# A crystal with a prescribed band gap from among crystals that contain gallium

The question here is which of 8 crystals that contain gallium has a band gap of 0.957 eV, to within 0.100 eV. I calculated the band gap of the candidates one after another with HSEsol, using VASP 6.6.1. Before these calculations, I had relaxed all structures with r2SCAN.

For all candidates the mean atomic mass is available beforehand. I list it in the following table.

| candidate | structure | mean atomic mass (u) |
|---|---|---|
| GaInSe3 | P6_3/mmc | 84 |
| AlGa6InSb8 | F-43m | 96 |
| Ga2SbN | P3m1 | 69 |
| AlGaBN3 | P3m1 | 25 |
| Ga2BiSe4 | P4/nnc | 95 |
| YSc2Ga2N5 | R3m | 39 |
| Al3Ga2Sb5 | Imm2 | 83 |
| Ga2O3 | R3m | 37 |

I chose candidates using a trend seen in earlier results for crystals that contain gallium: those with a higher mean atomic mass mostly have a smaller band gap.

1. I started the search with GaInSe3, whose band gap came out as 0.000 eV.
2. Since the result is below the target, the next candidate was Ga2SbN, with a lower mean atomic mass of 69 u. This gave 0.000 eV.
3. This is too low, so I turned to a crystal with a lower mean atomic mass: YSc2Ga2N5, whose mean atomic mass is 39 u. It gave 1.799 eV.

The search did not yield a crystal with the target value of 0.957 eV. From the trend in my results and the rule I followed, the mean atomic mass of such a crystal should lie between 39 u and 69 u, but no candidate that I have not yet computed falls there. The closest was YSc2Ga2N5, with 1.799 eV.